Using PBE in the unnamed plane-wave code, we search for the pressure at which the mean nearest-neighbour distance of Zr3TiO8 (I4/mmm) equals 2.1530 Å, give or take 0.0009 Å. Calculations are available only at 0, 2, 4 and 6 GPa, so the answer has to be one of these settings.

We begin at 0 GPa and obtain 2.1590 Å. 2 GPa is the next choice: the value is too high, and pressure usually brings the atoms closer together. It yields 2.1526 Å. Since this is within the tolerance of the target value, the search is complete after two runs. For the record, interpolating between the runs gives about 1.88 GPa as the setting for exactly 2.1530 Å.